At what biaxial strain in the (001) plane does SiGe3O8 (Immm) reach a volume per atom of 9.010 Å³, to within 0.020 Å³? Calculations with PET-OMat-S in UPET answer this. Only the settings -3, -2, -1 and 0 % are available for runs.

At 0 %, the first value obtained is 9.320 Å³. The current value is too high. It is known that stretching a crystal usually gives it more volume, so −1 % is the sensible next step. The run at −1 % gives 9.159 Å³. A linear estimate from the last two runs gives about −1.9 %. The nearest setting we can use is −2 %, and it yields 9.000 Å³. That is within the tolerance, and the search is complete.

Here is the full list of runs from this section, in the order they were run.

<table>
<tr><th>strain (%)</th><th>volume per atom (Å³)</th></tr>
<tr><td>0</td><td>9.320</td></tr>
<tr><td>−1</td><td>9.159</td></tr>
<tr><td>−2</td><td>9.000</td></tr>
</table>